The question here is at which pressure the density of BiSbN2Cl2 (Cmmm) reaches 5.95 g/cm³, within 0.03 g/cm³. We'll answer it with PBE calculations in VASP. We can only run it at 0, 1.5, 3 and 4.5 GPa, so those are the settings to pick from.

At 1.5 GPa, the result is 6.01 g/cm³.

So far the result is too high. The physics helps here: pressure raises the density. Following that, we pick 0 GPa, which comes out at 5.88 g/cm³.

No available setting hits the target. The results for 0 GPa and 1.5 GPa, which are next to each other, lie on either side of 5.95 g/cm³, but both fall outside the tolerance. The closest is 1.5 GPa, with 6.01 g/cm³. Linear interpolation between them gives about 0.8 GPa.